## Adjustment of biaxial strain in the (001) plane to reach a specified minimum direct gap for Na3ClO (Pm-3m)

This search addresses the biaxial strain in the (001) plane at which Na3ClO (Pm-3m) attains a minimum direct gap of 2.617 eV (tolerance 0.007 eV), using Quantum ESPRESSO at the rSCAN level. Structural relaxation was performed separately, using r2SCAN, before the properties were computed. No settings other than 0, +0.5, +1 and +1.5 % were available for the calculations.

A value of 2.635 eV results from the initial calculation at +0.5 %.

The result is too high. Since a single run does not indicate which direction to take, a further calculation at +1.5 % is made, yielding 2.568 eV.

A linear estimate from the last two runs places the target near +0.77 %, so the closest available setting, +1 %, is used next and yields 2.601 eV.

No setting meets the tolerance. The neighbouring settings +0.5 % and +1 % give results either side of the target of 2.617 eV, but neither lies close enough. The nearer is +1 %, with 2.601 eV, and a straight line between the two results reaches 2.617 eV at about +0.76 %.